For Nb4VC2N3 (P-6m2), the strain along [11-20] under uniaxial stress was sought at which the mean nearest-neighbour distance equalled 2.1887 Å to within 0.0008 Å. The runs used PET-MAD-S 1.6 in UPET 0.3.1. The set of settings at which runs could be made was restricted to -2.25, -1.5, -0.75 and 0 %.

A first calculation was made at 0 %. The result was 2.1987 Å. The current value was too high, and stretching a crystal usually moves its atoms apart. Accordingly, −0.75 % was chosen as the next setting. Its run gave 2.1937 Å.

The last two runs, joined by a straight line, pointed to about −1.50 %. At −1.5 %, the closest available setting, the result was 2.1886 Å. This was within the tolerance of the target, and the search ended after three runs.

The complete set of runs, in the order they were submitted, is given in the table that follows.

| strain (%) | mean nearest-neighbour distance (Å) |
|---|---|
| 0 | 2.1987 |
| −0.75 | 2.1937 |
| −1.5 | 2.1886 |